Looking for the strain along [010] under uniaxial stress that puts the volume per atom of MoSnS4 (Cm) at 18.849 Å³ to within 0.010 Å³, using LDA calculations in CP2K 2026.2. The available settings are limited to -0.8, 0, +0.8 and +1.6 %, and the answer must be sought among these.

Run 1 at +0.8 % gives 19.010 Å³. With the value too high and knowing that stretching a crystal usually gives it more volume, we step over to 0 %. That run gives 18.930 Å³.

A straight line through the last two runs hits the target at about -0.81 %. The nearest available setting is -0.8 %, which gives 18.845 Å³. This falls within the tolerance of the target, and the search ends after three runs.